**Finding the pressure that gives CsF (rock salt) the right Debye temperature**

At what pressure does CsF (rock salt) arrive at a Debye temperature of 174 K, give or take 1 K? The search below answers this with PET-OMAD-S calculations in UPET. Runs are available at 0, 1, 2 and 3 GPa and at no other settings.

The first run, at 0 GPa, gives 170 K. The search began at the edge of the range, where the result turned out too low. That narrowed the options to settings on one side only, and the following run, with 2 GPa, gives 178 K. A straight line through the last two runs reaches the target at about 1.0 GPa. The nearest available setting is 1 GPa, which gives 174 K. With that, the target of 174 K is met within the tolerance, and three runs turned out to be enough.